Matching a wanted formation energy within a set of crystals that contain niobium

The search covered 13 crystals that contain niobium, and the aim was a formation energy of −3.220 eV/atom, within 0.100 eV/atom. The formation energy was obtained for each candidate in turn with PBEsol in Quantum ESPRESSO.

Values of the mean nearest-neighbour distance, known for each candidate from earlier work, are given in the table below.

| candidate | structure | mean nearest-neighbour distance (Å) |
|---|---|---|
| Nb2BAs | P6_3/mmc | 2.368 |
| NbCo2Cu | P4/mmm | 2.507 |
| NbCd2SbAs4 | Pmm2 | 2.547 |
| Sc2TaNbO8 | Immm | 1.991 |
| TiNbC2 | P2/m | 2.163 |
| LiNbS3 | C2/m | 2.450 |
| NbInPb2O6 | P4/mmm | 2.149 |
| NbV3W2C3 | R3 | 2.045 |
| LiNbO3 | P4/mbm | 2.047 |
| NbCu | NiAs type | 2.453 |
| LiLaTiNbO6 | F-43m | 2.107 |
| Sc2TaNbO8 | P2 | 1.947 |
| TiNbV2S8 | Pm | 2.280 |

For crystals that contain niobium, earlier work had found that the formation energy tended to be higher when the mean nearest-neighbour distance was larger. This served as a guide in choosing candidates.

1. The first crystal calculated was TiNbC2. Its formation energy came out at −0.815 eV/atom.
2. As the value was above the target, Sc2TaNbO8 (P2) was calculated next, having a smaller mean nearest-neighbour distance, 1.947 Å. It gave −3.229 eV/atom.

It was thus the crystal that had been looked for, with a result matching the target of −3.220 eV/atom.